The target is a mean nearest-neighbour distance of 2.384 Å for Al3AsP2 (Imm2), with a tolerance of 0.001 Å. Runs with PET-OMAD-S in UPET are made at different values of the strain along [001] under uniaxial stress until it is met. No settings other than -1, 0, +1 and +2 % can be run.

The first setting tried is 0 %. It gives 2.381 Å. Because stretching a crystal usually moves its atoms apart, the search can respond to a value that is too low in a definite way. It continues with +2 %. That run gives 2.387 Å. The last two runs define a straight line that meets the target at roughly +1.0 %. The setting +1 % lies closest to this. It gives 2.384 Å. This result is within the tolerance. No further run is needed.